Our target is a maximum zone-centre phonon frequency without LO shift of 223.3 cm⁻¹ for MnI2 (CdI2 type), within 2.0 cm⁻¹. We vary the pressure and calculate each setting with LDA in CP2K. We treat the settings as a discrete list: 0, 2, 4, 6 and 8 GPa. A run at any value outside this list is not possible.

Our first setting is 0 GPa. It gives 192.6 cm⁻¹. Our first choice is the setting at one end of the range, and the result is too low. Only one side is left to search. We continue with 4 GPa, which gives 209.3 cm⁻¹.

The last two runs, joined by a straight line, put the target at about 7.4 GPa. We take 8 GPa as the nearest setting and find 224.2 cm⁻¹. The result matches 223.3 cm⁻¹ within the tolerance, which ends the search.